The search seeks, among 13 crystals of space group P-4m2 that contain tellurium, one with a band gap of 1.33 eV to within 0.10 eV, calculating each candidate in turn with HSE06 in VASP. Structural relaxation preceded the calculations and was done with r2SCAN. Known values of mean atomic mass for the candidates are as follows.

```
candidate    mean atomic mass (u)
MgCdTe2                        98
In3AgAs2Te2                   107
Sc3AgAs2Te2                    81
MgHgTe2                       120
Cd4Te3Se                      114
Be2TeSe                        56
AgBi3As2Te2                   142
In3CuSb2Te2                   113
MgZnTe2                        86
Ga3AgAs2Te2                    90
Y3AgAs2Te2                     97
TlCuTe2                       131
Mg2TeSe                        64
```

In earlier results for crystals of space group P-4m2 that contain tellurium, those with a higher mean atomic mass mostly showed a smaller band gap. Candidates are chosen with this in mind.

The first candidate, Mg2TeSe, gives a band gap of 2.81 eV. To lower the result, MgCdTe2, with a higher mean atomic mass of 98 u, is calculated next: 2.31 eV. Too high, so the search turns to a higher mean atomic mass, choosing MgHgTe2 (120 u), which gives 1.38 eV. This crystal meets the criterion, and the search concludes after three runs.